# Matching a target surface energy within films that contain antimony

To find which of 10 films that contain antimony has a surface energy of 0.48 J/m² within 0.02 J/m², candidates are calculated one at a time with PBEsol in CP2K 2026.2.

The candidates and their mean nearest-neighbour distance, as found in earlier calculations, are as follows.

\begin{tabular}{lrrr}
\hline
candidate & crystal structure & film & mean nearest-neighbour distance (Å) \\
\hline
In6SbAs5(010) & Cm & 13.1 Å & 2.66 \\
In3Sb2As(100) & I-4m2 & 6.8 Å & 2.76 \\
SnSb(001) & rock salt & 9.1 Å & 3.03 \\
GeSb2Te2Se2(10-11) & R-3m & 3.5 Å & 2.78 \\
GaIn2SbAs2(100) & Imm2 & 8.8 Å & 2.57 \\
NiCuSb2(11-20) & P-3m1 & 4.0 Å & 2.50 \\
NbFeSb(110) & half-Heusler & 8.3 Å & 2.44 \\
Ni3Sn2Sb2(001) & C2/m & 10.2 Å & 2.57 \\
AlInSbP(11-20) & P3m1 & 8.5 Å & 2.51 \\
In3Sb2P(010) & Imm2 & 13.4 Å & 2.66 \\
\hline
\end{tabular}

In earlier results for films that contain antimony, mean nearest-neighbour distance and surface energy have mostly moved in opposite directions, a larger mean nearest-neighbour distance going with a lower surface energy. This helps decide which candidate to try.

For the first candidate, In6SbAs5(010), the result is 0.53 J/m². That is too high, so a crystal with a larger mean nearest-neighbour distance comes next: In3Sb2As(100), whose mean nearest-neighbour distance is 2.76 Å. It gives 0.47 J/m². This meets the target: In3Sb2As(100) gives 0.47 J/m². In all, two runs were needed.